Elastic constant C33 of crystals of space group P3m1: search for a target value

Among 13 crystals of space group P3m1, one with an elastic constant C33 of 293.57 GPa, to within 10.00 GPa, is sought. Each candidate is calculated in turn with MACE-MPA-0 in MACE.

The table lists the volume per atom of each candidate from earlier calculations.

```
candidate,volume per atom (Å³)
Co2Ag5Pd2Sn3,17.385
Al3CoNiIr,12.624
Co3Ni2Pd,11.824
HfSiC2,13.205
NiPdGe,14.314
ZnSiCS,14.535
MnCdAsI,26.287
AlGa3In4P8,23.711
Zn3SiS,19.753
NiIrRu2,13.376
Ta4NbMoC2N4,10.944
YAlAsN,20.689
ScAlAsN,18.262
```

The choice among crystals of space group P3m1 is guided by earlier results. Within crystals of space group P3m1, a larger volume per atom mostly comes with a lower elastic constant C33. Co2Ag5Pd2Sn3 comes first and gives an elastic constant C33 of 123.81 GPa. The target lies above this value, so Al3CoNiIr, at a smaller volume per atom of 12.624 Å³, is calculated next: 365.74 GPa. A straight line through the last two results puts the target at a volume per atom of about 14.044 Å³. NiPdGe comes nearest among those left, at 14.314 Å³, and gives 110.86 GPa. A straight line through the last two points suggests a volume per atom of about 13.103 Å³, so HfSiC2, with 13.205 Å³, is next. It gives 289.86 GPa. This is the crystal sought. The search took four runs.